### Exercise: searching crystals that contain cobalt for a wanted bulk modulus

This example searches among 12 crystals that contain cobalt. The goal is a bulk modulus of 187.76 GPa, within 3.00 GPa. Each run calculates one candidate with rigid-ion Morse in LAMMPS.

We already know the volume per atom of every candidate from earlier calculations. The values are as follows.

| candidate | structure | volume per atom (Å³) |
|---|---|---|
| MgCo2O3 | Imm2 | 12.05 |
| Li2TiCoO4 | C2/m | 9.31 |
| MgCo7O8 | P3m1 | 11.99 |
| ZrTiCoNiO6 | R3 | 11.15 |
| CoNi5O6 | P-3m1 | 9.25 |
| ZnCoO2 | P3m1 | 11.79 |
| Ca6Ti2CoNiO12 | R32 | 12.15 |
| MgCoO2 | P3m1 | 12.02 |
| LiAlCo2O4 | C2/m | 8.63 |
| MgCo2O3 | P3m1 | 12.01 |
| CoSnO3 | R32 | 11.38 |
| Li2TiCoO4 | P-1 | 9.13 |

To choose, we look at earlier results for crystals that contain cobalt. There, a lower bulk modulus mostly goes with a larger volume per atom. The first candidate is Li2TiCoO4 (P-1). Its bulk modulus comes out as 132.30 GPa. The result lies below the target. So we turn to LiAlCo2O4, which has a smaller volume per atom of 8.63 Å³. Its value is 186.23 GPa. This crystal meets the target of 187.76 GPa. We stop after two runs.